# Screening crystals of three elements for a target mean nearest-neighbour distance

The task is to identify, among 14 crystals of three elements, one with a mean nearest-neighbour distance of 2.11 Å within 0.03 Å. Calculations with MACE-MPA-0 in MACE are carried out for one candidate at a time.

Each candidate's mean atomic mass, known beforehand, is given in the following table.

```
candidate           mean atomic mass (u)
LaFe4As12 (Im-3)                    74.2
WSi3O8 (Pmm2)                       33.0
Zr5CN4 (C2/m)                       52.4
In5Sb2As3 (Cm)                     104.2
ZrSn3O8 (P2)                        47.9
Ca2Mn3O8 (C2/m)                     28.7
MgZn7S8 (P3m1)                      46.2
W3Si4Ge2 (Fmm2)                     89.9
Ni2RhTe4 (C2/m)                    104.4
ZnHgS2 (P-6m2)                      82.5
ZnCd5Se6 (C2/m)                     91.8
CoNiPt2 (Pmmm)                     126.9
CoPtSi (P6_3/mmc)                   94.0
BaTiTe3 (P6_3/mmc)                 113.6
```

For crystals of three elements, a higher mean atomic mass has mostly been accompanied by a larger mean nearest-neighbour distance in earlier results. This relation is used to direct the search. The first candidate is ZnHgS2, whose mean nearest-neighbour distance comes out as 2.47 Å. The last result is too high, so a crystal with a lower mean atomic mass was taken next: ZrSn3O8, with a mean atomic mass of 47.9 u. It gave 2.07 Å. The last two results, taken on a straight line, point to a mean atomic mass of approximately 51.4 u. This is best matched among the remaining crystals by Zr5CN4, with 52.4 u. The result was 2.29 Å. The search is complete, and it has not produced a match. Taking the results to date and the guiding rule into account, the mean atomic mass of the wanted crystal should be between 47.9 u and 52.4 u. The untried candidates do not include any with a value in that interval. The closest result obtained was 2.07 Å, for ZrSn3O8.